The aim is to find, among 13 crystals that contain tin, one with a minimum direct gap of 3.4 eV, within 0.1 eV. Candidates are calculated one after the other with LDA in VASP. All calculations start from structures relaxed earlier with r2SCAN.

The following table gives the mean atomic mass of each candidate, known before the search.

```
candidate	mean atomic mass (u)
Si3Sn (C2/m)	50.74
ZnSnO3 (R-3)	46.42
CaSnO3 (R-3)	41.36
HfSnS4 (Imma)	70.91
Si3SnO8 (C2/m)	27.58
ZnSn2O3 (C2/m)	58.47
Sr2HfSnO6 (I4/m)	56.84
Sc2TiSnO7 (Cm)	33.50
Sr2ZrSnO6 (I4/m)	48.12
SnS2 (Fd-3m)	60.94
SnC (P6_3mc)	65.36
SnO2 (C222_1)	50.24
ZrSnPb2O6 (P4/mmm)	72.03
```

The choice of the next candidate follows a trend from earlier results for crystals that contain tin: where the mean atomic mass is higher, the minimum direct gap is mostly smaller.

1. Run 1: SnS2, with a minimum direct gap of 1.1 eV.
2. The result falls short of the target. Next comes Sc2TiSnO7, whose mean atomic mass is lower at 33.50 u. Result: 4.2 eV.
3. The last two results define a straight line that reaches the target at a mean atomic mass of about 40.58 u. The next candidate, CaSnO3 (41.36 u), gives 3.4 eV.

The search ends with this crystal.